The target is a volume per atom of 22.8 Å³ ± 0.5 Å³. Among 13 crystals that contain arsenic, candidates are calculated one by one using r2SCAN+D3(BJ) (GPAW). Known values of mean atomic mass for all candidates are as follows.

| candidate | mean atomic mass (u) |
|---|---|
| AsS (P-3m1) | 53.5 |
| AsS (rock salt) | 53.5 |
| AlAs (zinc blende) | 51.0 |
| GaB2As2P (P3m1) | 45.4 |
| GaAlAs2 (P-4m2) | 61.6 |
| AlB3As4 (Imm2) | 44.9 |
| GaInBiAs (Pmm2) | 117.1 |
| Al2AsP (P-4m2) | 40.0 |
| AlBAs2 (R3m) | 46.9 |
| GeAsSe (Pnna) | 75.5 |
| AsS (zinc blende) | 53.5 |
| Al5GaAs3P3 (Pmm2) | 43.5 |
| In2BiAs (P-4m2) | 128.4 |

For crystals that contain arsenic, a larger volume per atom is mostly found together with a higher mean atomic mass, according to earlier results. Candidates are chosen accordingly.

1. The search starts with In2BiAs: 32.6 Å³.
2. This is above the target, so the next candidate has a lower mean atomic mass: GeAsSe, with a mean atomic mass of 75.5 u. It gives 25.5 Å³.
3. The next candidate, GaAlAs2, has a lower mean atomic mass of 61.6 u, chosen because the last result was too high. Its result is 22.6 Å³.

This crystal is therefore identified as the one sought, and no further candidates are examined.